A worked example: screening films with (110) faces that contain phosphorus by ionisation energy

We have 8 films with (110) faces that contain phosphorus, and we want to find one with an ionisation energy of 6.0 eV, within 0.1 eV. The ionisation energy is calculated with r2SCAN in GPAW, one candidate at a time.

Here are the candidates together with their mean nearest-neighbour distances, taken from earlier calculations.

| candidate | crystal structure | film | mean nearest-neighbour distance (Å) |
|---|---|---|---|
| GaP(110) | zinc blende | 9.7 Å | 2.351 |
| AlP(110) | zinc blende | 7.8 Å | 2.331 |
| SrCaPCl(110) | P4/mmm | 12.1 Å | 2.879 |
| Ti2Rh2AsP(110) | – | 8 Å, P at the surface | 2.437 |
| TaP(110) | I4_1md | 8.3 Å | 2.473 |
| BP(110) | zinc blende | 11.2 Å | 1.935 |
| Al7As5P2(110) | – | 14 Å, P at the surface | 2.407 |
| CdGeP2(110) | I-42d | 6.1 Å | 2.344 |

Let us use what is already known about films with (110) faces that contain phosphorus. For these crystals, earlier results show that a larger mean nearest-neighbour distance mostly comes with a lower ionisation energy, and this helps us decide which candidate to try.

1. To begin, we calculate CdGeP2(110) and obtain an ionisation energy of 5.6 eV.
2. Too low. So the next pick has a smaller mean nearest-neighbour distance. AlP(110), with 2.331 Å, gives 6.0 eV.

We can stop here: this crystal meets the target of 6.0 eV.